The question here is at which pressure the density of Si5GeN8 (R-3m) reaches 4.43 g/cm³, within 0.01 g/cm³. I answered it with PET-OMat-S calculations in UPET 0.3.1. Runs are possible only at the following settings: 0, 1.5, 3 and 6 GPa.

The first calculation is at 3 GPa. The result is 4.47 g/cm³. So far the result is too high. Since pressure raises the density, the next setting should be 0 GPa. The run with 0 GPa gives 4.42 g/cm³. This value is close enough to 4.43 g/cm³. No further runs are needed.